**Crystals that contain oxygen screened for refractive index**

We look for a refractive index of 2.06, within 0.03, among 12 crystals that contain oxygen. Each candidate gets its own PBE calculation in VASP. We start from earlier calculations of the minimum direct gap. The table gives it for every candidate.

```json
[
  {"candidate": "PbTiO3 (Amm2)", "minimum direct gap (eV)": 2.612},
  {"candidate": "ScInO3 (R32)", "minimum direct gap (eV)": 2.975},
  {"candidate": "BaSr2Ti2SnO9 (P3m1)", "minimum direct gap (eV)": 2.552},
  {"candidate": "KLaTi2O6 (Pmm2)", "minimum direct gap (eV)": 2.463},
  {"candidate": "Mg2HfTiO6 (P4mm)", "minimum direct gap (eV)": 3.178},
  {"candidate": "HfTiPb2O6 (I4mm)", "minimum direct gap (eV)": 2.773},
  {"candidate": "LiAlO2 (P6_3/mmc)", "minimum direct gap (eV)": 3.916},
  {"candidate": "Sr2ZrSnO6 (I4/m)", "minimum direct gap (eV)": 3.842},
  {"candidate": "NaYO2 (R-3m)", "minimum direct gap (eV)": 4.266},
  {"candidate": "SiP2O7 (P6_3/m)", "minimum direct gap (eV)": 5.768},
  {"candidate": "Na2TaNbO6 (Fm-3m)", "minimum direct gap (eV)": 1.917},
  {"candidate": "CsAu3O2 (P-3m1)", "minimum direct gap (eV)": 1.998}
]
```

Earlier results for crystals that contain oxygen show that a larger minimum direct gap mostly goes with a lower refractive index. This guides the choice among these candidates.

1. First comes KLaTi2O6. The calculated refractive index is 2.46.
2. Too high. Next comes Sr2ZrSnO6, whose minimum direct gap is larger at 3.842 eV. Its result is 2.08.

This is within the tolerance. The search is complete.